The question is which of 12 films with (010) faces has a surface energy of 2.044 J/m², within 0.050 J/m². The surface energy is calculated with PET-MAD-S 1.6+D3(BJ) in UPET, one candidate at a time. Known values of the mean nearest-neighbour distance from earlier calculations are listed for all candidates.

| candidate | crystal structure | film | mean nearest-neighbour distance (Å) |
|---|---|---|---|
| Ba2LaNbO6(010) | C2/m | 9.2 Å | 2.15 |
| ZnGeN2(010) | Pna2_1 | 6.5 Å | 1.84 |
| BaGa2As2(010) | P2_1/c | 10.1 Å | 2.57 |
| CoP2(010) | P2_1/c | 11.1 Å | 2.16 |
| Al2Ga3InSb6(010) | Cm | 13.1 Å | 2.66 |
| Sc2InN3(010) | Immm | 9.1 Å | 2.22 |
| CaC2(010) | C2/c | 6.1 Å | 1.66 |
| LaAs2(010) | P2_1/c | 6.8 Å | 2.67 |
| AlGa3P2N2(010) | Cm | 5.3 Å | 1.99 |
| Al5SbAs3P(010) | Imm2 | 6.1 Å | 2.43 |
| ZnSnAsP(010) | Cc | 8.1 Å | 2.41 |
| MgZnF4(010) | Cmmm | 13.5 Å | 1.96 |

Earlier results cover films with (010) faces. Within this group, the surface energy is mostly lower when the mean nearest-neighbour distance is larger. This trend guides the next choice.

The search starts with BaGa2As2(010). The calculated surface energy is 1.008 J/m². Since the value is too low, ZnGeN2(010) follows. Its mean nearest-neighbour distance of 1.84 Å is smaller. The calculation gives 2.062 J/m². Its value meets the target of 2.044 J/m² within the tolerance. The search stops with this crystal.